### Locating a wanted formation energy among crystals that contain hafnium

For 14 crystals that contain hafnium I look for a formation energy of -3.59 eV/atom, allowing 0.10 eV/atom. The formation energy is calculated in SIESTA 5.4.2 with vdW-DF, one candidate after another.

From earlier calculations, the candidates have the volumes per atom shown here.

```
candidate            volume per atom (Å³)
Zr2HfSnO8 (P-42m)                  11.834
Zr2HfTiSe8 (Amm2)                  28.988
HfSi2 (Cmcm)                       17.151
CaHfAu8Sb4 (C2/m)                  22.907
Ba2SrHfTi2O9 (Cmmm)                13.818
ZrHfSn2O8 (P222)                   12.103
Hf4C3O (Cmmm)                      12.788
ZrHf4N5 (I4/mmm)                   12.167
Hf4TiN5 (I4/mmm)                   11.744
Zr2HfTiO8 (Amm2)                   11.618
HfSiO4 (Cmmm)                      10.633
Zr3HfS8 (P-4m2)                    21.790
SrHf2SnO6 (Amm2)                   14.826
Hf2CN4 (P-3m1)                     12.808
```

The choice is guided by a trend seen earlier for crystals that contain hafnium. Where the volume per atom is larger, the formation energy is mostly higher as well.

1. Hf2CN4 comes first and gives -1.35 eV/atom.
2. Too high. I therefore pick Zr2HfTiO8, whose volume per atom is smaller at 11.618 Å³, and obtain -3.52 eV/atom.

The search is complete after two runs, since this is the crystal sought.